**Screening of crystals that contain germanium for a given band gap**

Which of 16 crystals that contain germanium has a band gap of 2.22 eV, within 0.10 eV? Band gap is calculated for one candidate at a time with PBEsol+D3 in GPAW 26.7.0. The calculations use structures previously relaxed with r2SCAN. The candidates and their known mean atomic mass:

| candidate | structure | mean atomic mass (u) |
|---|---|---|
| MgCdSiGeO6 | R3 | 33.34 |
| Cu3Si2GeP6 | C2 | 42.11 |
| GeO2 | P3_121 | 34.88 |
| Si2GeSnC2 | Imm2 | 45.26 |
| GeC | P3m1 | 42.32 |
| Cs3AuGe4 | Pmmn | 110.78 |
| Mg3ZnGe2O8 | R-3m | 29.40 |
| SiGeO4 | Cmmm | 27.45 |
| BaGeO3 | P2_12_12_1 | 51.59 |
| BaGeO3 | cubic perovskite | 51.59 |
| Si5GeN8 | Pm | 23.22 |
| GeSnO4 | P321 | 42.56 |
| Cd2GeSnAs4 | I-4 | 89.48 |
| Hg2Ge2N3Cl3 | R3 | 69.48 |
| Ga8GeSnO16 | P-1 | 38.66 |
| SiGeSn2O8 | Imm2 | 38.84 |

Among crystals that contain germanium, a higher mean atomic mass has mostly gone with a smaller band gap in earlier results, and the search uses this.

BaGeO3 (cubic perovskite) is calculated first. Result: 0.00 eV.

Below target. A candidate with a lower mean atomic mass is taken: Si5GeN8, mean atomic mass = 23.22 u, giving 4.04 eV.

Linear estimate from the last two results: mean atomic mass ≈ 36.00 u. Nearest remaining candidate: GeO2 (34.88 u), result 3.52 eV.

Above target. A candidate with a higher mean atomic mass is taken: Si2GeSnC2, mean atomic mass = 45.26 u, giving 0.00 eV.

A straight line through the last two results puts the target at a mean atomic mass of about 38.71 u. Of the candidates left, Ga8GeSnO16 comes nearest, at 38.66 u, and it gives 2.15 eV.

The result matches 2.22 eV, so this crystal is the one sought. The search ends after five runs.